There are 10 candidates, all of them crystals that contain manganese. We want one with a volume per atom of 19.80 Å³, accurate to 0.50 Å³. The calculations use PBE, run in VASP 6.6.1. For all candidates, the mean atomic mass is known in advance. The values are as follows.

```
candidate            mean atomic mass (u)
MnAl2Cu (P4/mmm)                    43.11
Mn2Cu4SiGeS8 (Pm)                   45.08
Nd2MnAs2 (Cmcm)                     98.65
Mn4IrSi7 (I-4m2)                    50.71
Mn3Cu3Sn2 (P-3m1)                   74.11
MnFe2Ni9 (P4/mmm)                   57.91
Er3V2MnGe6 (Cmmm)                   91.20
VMn5P4 (Cmc2_1)                     44.95
VMnZnAl9 (P-6m2)                    34.51
Ba3Mn4Bi6Sb2 (Pbam)                141.94
```

Among crystals that contain manganese, a higher mean atomic mass mostly goes with a larger volume per atom. This is known from earlier results. It helps us choose the next candidate.

Step 1: calculate VMn5P4. The result is 12.32 Å³. We are below the target. We therefore move to a higher mean atomic mass. The candidate Er3V2MnGe6 has 91.20 u and gives 18.01 Å³. A straight line through the last two results puts the target at a mean atomic mass of about 105.75 u. Of the remaining crystals, Nd2MnAs2 comes nearest, with 98.65 u. It gives 23.80 Å³. Consider the range that the search rule and the earlier results allow. The wanted mean atomic mass lies between 91.20 u and 98.65 u. We check the untried candidates against this range. None of them falls inside it. The best result remains 18.01 Å³, obtained for Er3V2MnGe6.